To find the biaxial strain in the (0001) plane at which the elastic constant C13 of ZnO (wurtzite) comes to 93.67 GPa, give or take 0.90 GPa, I did a series of PBEsol runs in Quantum ESPRESSO 7.5. I have 0, +1.5, +3 and +4.5 % to choose from when setting up runs, and nothing in between.

Starting at 0 %, I get 111.90 GPa. The next run uses +3 % and gives 97.44 GPa. I chose it because the first run, made at the extreme setting, gave a result that was too high, so only settings on one side were left.

Still short of the target in the same direction. At +4.5 % the result is 93.76 GPa. This lies within the tolerance, which ends the search after three runs.